The pressure at which the lattice parameter c of Cu3SbP (P-6m2) reaches 6.737 Å, within 0.010 Å, was determined from PET-OMat-S calculations performed with UPET. Runs can be performed only at the settings 0, 5, 10 and 15 GPa, and no intermediate values are accessible.

The first calculation, performed at 0 GPa, yielded 6.822 Å.

The value obtained so far was too high. Since pressure usually shortens the lattice parameters, the search moved to 10 GPa, which gave 6.679 Å.

Linear estimation from the last two runs gives approximately 5.9 GPa. The calculation was therefore performed at 5 GPa, the nearest setting available, and gave 6.744 Å.

Agreement within the tolerance was thereby reached after three runs, and the search was ended.